This protocol describes a search for the strain along [1-100] under uniaxial stress at which the density of AsI3 (R-3) equals 4.933 g/cm³ within 0.006 g/cm³. All runs use r2SCAN+D3(BJ) in VASP 6.6.1. Keep in mind that calculations are possible at -1.6, -0.8, 0, +0.8 and +1.6 % and at no other settings.

We begin with 0 %, which yields 4.904 g/cm³. Known from physics: stretching a crystal usually lowers its density. With the current value too low, the search moves to -1.6 % and obtains 4.962 g/cm³. From a linear estimate through the two most recent runs, the target should lie at about -0.80 %. The next run is at -0.8 %, the nearest available setting, and gives 4.935 g/cm³. This lies within the tolerance around the target of 4.933 g/cm³, so the search ends after three runs.